The task is to find which of 13 crystals that contain phosphorus has a band gap of 5.32 eV, within 0.06 eV. The band gap is calculated for one candidate at a time with r2SCAN+rVV10 in VASP. The structures used here are those obtained from a relaxation with PBEsol.

The mean atomic mass of each candidate, known beforehand, is given in the table below.

```
candidate,structure,mean atomic mass (u)
Ga2InBi2P,I-4m2,117
AlIn2Sb2P,Imm2,89
AlIn2AsP2,P3m1,66
ScPO4,I4_1/amd,23
CdSnP2,R3m,73
Na3As2PBr2,Fmm2,51
CuPd2AsP,Pmm2,76
Li2FeP2Se6,P312,55
Y3Sb2P,Immm,90
AlBP2,P-4m2,25
MnMoAsP,P3m1,64
Cd2PI,R3m,96
GaB2PN2,P3m1,25
```

Earlier results for crystals that contain phosphorus show that those with a higher mean atomic mass mostly have a smaller band gap. This trend guides the choice of candidates here.

For Cd2PI, the first candidate, the calculation gave 0.43 eV.

The result falls short of the target. The next candidate is therefore AlBP2, whose mean atomic mass is lower at 25 u. Its result was 0.84 eV.

Too low. Following the rule of thumb, ScPO4 was chosen next for its lower mean atomic mass of 23 u, and it gave 5.33 eV.

This identifies the crystal in question, and no further candidates were examined.